## LaAlO3 (R-3c): finding the pressure that gives a chosen lattice parameter c

Which pressure brings the lattice parameter c of LaAlO3 (R-3c) to 13.1265 Å, within 0.0100 Å? Calculations with MACE-MPA-0, carried out in MACE, settle this. Only the settings 0, 3, 6 and 12 GPa can be computed.

The first run, at 0 GPa, gives 13.1911 Å. The value so far is too high. It is known that pressure usually shortens the lattice parameters. The next setting is therefore 3 GPa, on the side this points to. It gives 13.1252 Å. The tolerance is satisfied. The search therefore ends. By interpolation, a value of precisely 13.1265 Å corresponds to about 2.94 GPa.